Our task is to find, among 11 crystals of space group I4_1/amd, a crystal with a Fermi velocity of 2.44 ×10⁵ m/s, within 0.40 ×10⁵ m/s. Each candidate is calculated in turn with PBEsol, using VASP 6.6.1. The following table summarises the mean nearest-neighbour distance for all candidates, as obtained in earlier calculations.

\begin{tabular}{lr}
\hline
candidate & mean nearest-neighbour distance (Å) \\
\hline
NiPd & 2.594 \\
In & 3.039 \\
Sb & 3.083 \\
NbCu & 2.671 \\
Bi & 3.241 \\
Rb & 4.641 \\
Ge & 2.652 \\
Sn & 3.017 \\
LiAg & 2.767 \\
NbAl & 2.764 \\
AgSn & 3.035 \\
\hline
\end{tabular}

Our choice is guided by earlier results for crystals of space group I4_1/amd, in which a larger mean nearest-neighbour distance mostly went along with a higher Fermi velocity. Beginning with NbCu, we find a Fermi velocity of 2.86 ×10⁵ m/s. Since the result is too high, NiPd comes next. Its mean nearest-neighbour distance of 2.594 Å is smaller. The calculation gives 2.53 ×10⁵ m/s. The result lies close enough to the target of 2.44 ×10⁵ m/s, and this crystal is therefore the one sought.